Target: a formation energy of −1.53 eV/atom, with a tolerance of 0.09 eV/atom. Candidates: 12 crystals of three elements. Each is calculated in turn with PBE+U in VASP.

For each candidate, the mean atomic mass is known in advance:

<table>
<tr><th>candidate</th><th>structure</th><th>mean atomic mass (u)</th></tr>
<tr><td>EuZn10Rh2</td><td>Cmcm</td><td>77.81</td></tr>
<tr><td>ScMn2F8</td><td>I-42m</td><td>27.89</td></tr>
<tr><td>CoP2O4</td><td>P4_2/mbc</td><td>26.41</td></tr>
<tr><td>Gd3In2As4</td><td>Pnnm</td><td>111.23</td></tr>
<tr><td>Gd4Ga12Ni</td><td>Im-3m</td><td>89.67</td></tr>
<tr><td>Na16Eu6C</td><td>Im-3m</td><td>56.16</td></tr>
<tr><td>V2AsO5</td><td>I4_1/amd</td><td>32.10</td></tr>
<tr><td>Ni3SnO6</td><td>R3</td><td>39.08</td></tr>
<tr><td>MnGeO3</td><td>R-3</td><td>35.11</td></tr>
<tr><td>Mn2RuO4</td><td>Cmce</td><td>39.28</td></tr>
<tr><td>Mn2Au5O6</td><td>P-31m</td><td>91.59</td></tr>
<tr><td>Li2Ni2F7</td><td>Ima2</td><td>24.02</td></tr>
</table>

The choice is guided by earlier results for crystals of three elements, where a higher mean atomic mass mostly went along with a higher formation energy.

For Na16Eu6C, the first crystal calculated, the formation energy is 0.05 eV/atom. The value is above the target. A lower mean atomic mass is therefore sought, and Li2Ni2F7 (24.02 u) is calculated next, giving −2.48 eV/atom. A linear estimate based on the last two results gives a mean atomic mass of about 36.09 u. The closest remaining candidate, MnGeO3 with 35.11 u, gives −2.10 eV/atom. The result is below the target, which points to a crystal with a higher mean atomic mass. For Mn2RuO4, with a mean atomic mass of 39.28 u, the value obtained is −1.57 eV/atom. The result is close enough to −1.53 eV/atom, so we have found the crystal we were after.